The question is at which biaxial strain in the (001) plane the strain normal to the plane of Cu3Ag2Se4 (P-43m) reaches 2.800 %, within 0.300 %. Calculations with SevenNet-l3i5 in SevenNet provide the answer. Calculations are available only at -1.6, -0.8, +0.8 and +1.6 %, so the search is confined to these settings.

At +0.8 %, the initial run yields −1.383 %. It is known that a crystal that is stretched in a plane usually gets thinner across it. As the result so far was too low, the search continued with −1.6 %, yielding 2.799 %. This is close enough to the target of 2.800 %, and the search ended after two runs.